A crystal with an effective electron mass of 0.289 mₑ, to within 0.010 mₑ, is to be found among 11 crystals that contain cadmium. Each candidate is calculated in turn with PBEsol in VASP. Listed below, for each candidate, is the band gap as obtained in earlier calculations.

```
candidate,band gap (eV)
Mg5Cd2Hg3TeSeS8 (Pm),0.31
ZnBe2Cd3S6 (P1),1.92
RbCdCl3 (P6_3mc),3.45
CdAl2O4 (Imma),2.06
Cd2SeSO6 (Pm),2.41
Cd4Te3Se (P-43m),0.50
ZnBe2Cd2Te5 (R3m),1.22
Mg4Cd4Te3SeS4 (Imm2),0.93
Zn5CdS6 (R3m),1.56
CdAg2SiSe2S2 (C2),0.63
Ba2CdSe2F2 (P-4m2),1.89
```

The choice was guided by earlier results for crystals that contain cadmium, in which the effective electron mass is mostly larger where the band gap is larger.

For the first candidate, Mg5Cd2Hg3TeSeS8, a value of 0.129 mₑ is found.

Since the value is too low, a candidate with a larger band gap is chosen. Mg4Cd4Te3SeS4 (0.93 eV) gives 0.157 mₑ.

With the result too low, Zn5CdS6 is taken next, as its band gap of 1.56 eV is larger. It gives 0.162 mₑ.

The last value lies below the target. Moving to a larger band gap, CdAl2O4 (2.06 eV) is calculated, and 0.289 mₑ is obtained.

The target of 0.289 mₑ is matched within the tolerance by this crystal, and the search was closed after four runs.